### Finding the biaxial strain in the (100) plane that gives TaNbRu2 (P4/mmm) a chosen mean nearest-neighbour distance

PET-OMat-S calculations in UPET are used to find the biaxial strain in the (100) plane at which the mean nearest-neighbour distance of TaNbRu2 (P4/mmm) equals 2.7367 Å to within 0.0030 Å. Runs are available at -3, -1.5, 0, +1.5 and +3 % and at no other settings.

The search opens with a run at 0 %, which gives 2.7227 Å. The value obtained so far is too low. Since stretching a crystal usually moves its atoms apart, the next run uses +3 %, which gives 2.7556 Å.

Fitting a straight line through the last two runs, we expect the target near +1.3 %. The closest setting available is +1.5 %, and there the result is 2.7380 Å. That is within the tolerance, and the search stops here, after three runs in total.